Here's the question: at which share of Al replaced by Ga does the lattice parameter a of MgAl2O4 (spinel) reach 8.3637 Å, to within 0.0100 Å? We answer it with SG4 calculations in VASP. Here the choice is fixed in advance: a run is possible at 0, 25, 50, 75 and 100 % and at no other setting.

Starting with 0 %, the result is 8.0953 Å. Because the first run used an extreme setting and undershot, every remaining candidate lies on the same side. Next up is 25 %, and it comes out at 8.1639 Å. Put a straight line through the last two results and it crosses the target around 98 %. The closest setting on offer is 100 %, which gives 8.3599 Å. So we are within the tolerance of the target and can stop here.

Now lining up the runs in the order they were made gives the following table.

| share replaced (%) | a (Å) |
|---|---|
| 0 | 8.0953 |
| 25 | 8.1639 |
| 100 | 8.3599 |